Here we search 8 crystals with the cubic perovskite structure that contain oxygen for one with a lattice parameter a of 3.8746 Å, with a tolerance of 0.0080 Å. Each step is a TPSS calculation in VASP 6.6.1 for a single candidate. Each candidate's mean atomic mass is known in advance and appears in the table.

| candidate | mean atomic mass (u) |
|---|---|
| CaTiO3 | 27.2 |
| HfSnO3 | 69.0 |
| SnPbO3 | 74.8 |
| TiSnO3 | 42.9 |
| BaTiO3 | 46.6 |
| ZrSnO3 | 51.6 |
| SrRuO3 | 47.3 |
| PbTiO3 | 60.6 |

Among crystals with the cubic perovskite structure that contain oxygen, earlier results show that the lattice parameter a is mostly larger when the mean atomic mass is higher. This guides our choice of candidate.

1. Starting with SnPbO3, we get a lattice parameter a of 4.0859 Å.
2. The result is above the target. Following the rule of thumb, we move to a lower mean atomic mass and choose TiSnO3 (42.9 u), which gives 3.9259 Å.
3. If the mean atomic mass and the result were linked by a straight line, the target would sit at about 32.7 u. We choose CaTiO3, whose mean atomic mass of 27.2 u is closest, and get 3.8761 Å.

This is within the tolerance of the target, so this crystal is the one we were looking for.